# Matching a target minimum direct gap among crystals that contain selenium

This search looked for a crystal among 13 crystals that contain selenium whose minimum direct gap came to 0.93 eV within 0.07 eV, calculating each candidate in turn with HSE06 in VASP. Before these calculations, all structures had been relaxed using PBE+D3(BJ).

The candidates and their known values of mean atomic mass were as follows.

```
candidate     structure  mean atomic mass (u)
Mo2SeS3            P3m1                 61.18
Cu2WSe2S2          Cmm2                 76.14
Mo2TeSe2S          P3m1                 84.92
Mo3SnSe3S5         P3m1                 66.98
MoSeS              P3m1                 68.99
ZnSe        zinc blende                 72.18
AuAsP2Se7            C2                 80.60
W3MoSe2S6          P3m1                 83.15
TaVSe5               Pm                 89.54
Sn2SeS3            P3m1                 68.76
ZnHgTeSe           Pmm2                118.14
SiSe2            P2_1/c                 62.01
Sn2SeS3              Cm                 68.76
```

Among crystals that contain selenium, a higher mean atomic mass had mostly gone with a smaller minimum direct gap in earlier results, and the candidates were chosen accordingly. The search started with MoSeS, for which the result was 1.64 eV. A result that high called for a higher mean atomic mass. The next candidate, Mo2TeSe2S, with a mean atomic mass of 84.92 u, gave 1.22 eV. A linear estimate through the last two results suggested a mean atomic mass near 95.92 u. The nearest remaining candidate, TaVSe5 at 89.54 u, yielded 0.90 eV. This crystal met the tolerance, and the search stopped after three runs.